The aim is to find the biaxial strain in the (001) plane at which the mean nearest-neighbour distance of Al6CuPt2 (I4/mmm) reaches 2.5494 Å, within 0.0010 Å. Calculations with PBE in the unnamed plane-wave code are used to answer this. Calculations are available only at -0.75, 0, +0.75 and +1.5 %, so the question can be answered only for these settings.

At 0 %, the initial calculation yields 2.5428 Å. It is known that stretching a crystal usually moves its atoms apart. With the current value too low, the search therefore continues at +0.75 %, where the result is 2.5495 Å. That value is acceptable, and the search is complete. Between the runs, interpolation gives about +0.739 % as the setting for exactly 2.5494 Å.